Determination of the biaxial strain in the (0001) plane at which Ga3AlN4 (P3m1) reaches a target minimum direct gap

This search determines the biaxial strain in the (0001) plane that brings the minimum direct gap of Ga3AlN4 (P3m1) to 2.211 eV, within 0.030 eV. Calculations use PBE+D4 and are performed in CP2K. The crystal structures were relaxed beforehand with PBEsol. Runs are available only at the following settings: 0, +1, +2 and +3 %.

The initial calculation at 0 % yields 2.318 eV.
First run: boundary setting, value too high. Consequently only one direction is open. The next run, with +2 %, returns 2.134 eV.
Assuming a linear dependence between the last two runs gives +1.2 %. The closest setting available, +1 %, yields 2.267 eV.
Since the target of 2.211 eV lies between the results for the adjacent settings +1 % and +2 %, and neither is within the tolerance, the search stops here. Best result: +1 %, with 2.267 eV. The straight line joining both results crosses the target at roughly +1.4 %.